This search goes through 11 crystals with the spinel structure until one reaches a lattice parameter a of 10.214 Å within 0.100 Å. Calculations use PBEsol in VASP 6.6.1, one candidate at a time.

Known values of the mean atomic mass for the candidates:

| candidate | mean atomic mass (u) |
|---|---|
| Au2MoO4 | 79.13 |
| ZnCo2S4 | 44.50 |
| CdRh2O4 | 54.60 |
| PdRh2O4 | 53.75 |
| Mg2GeO4 | 26.46 |
| Ni2CuTe4 | 98.76 |
| In2CdO4 | 58.01 |
| ZnAl2O4 | 26.19 |
| NaTi2O4 | 26.10 |
| Y2ZnSe4 | 79.87 |
| Lu2MnS4 | 76.16 |

Previous results for crystals with the spinel structure show mean atomic mass and lattice parameter a rising together in most cases, with a higher mean atomic mass usually paired with a larger lattice parameter a. This guides the selection.

1. We start with In2CdO4. Its lattice parameter a comes out as 9.209 Å.
2. Too low. The next candidate, Y2ZnSe4, has a higher mean atomic mass of 79.87 u and gives 11.354 Å.
3. Joining the last two results by a straight line gives a mean atomic mass of about 68.25 u. Lu2MnS4, with 76.16 u, is nearest among those left and yields 10.747 Å.

The search ends here without a match. The results so far and the search rule put the wanted crystal at a mean atomic mass between 58.01 u and 76.16 u, but none of the untried candidates falls in that range. The closest result was that of Lu2MnS4, at 10.747 Å.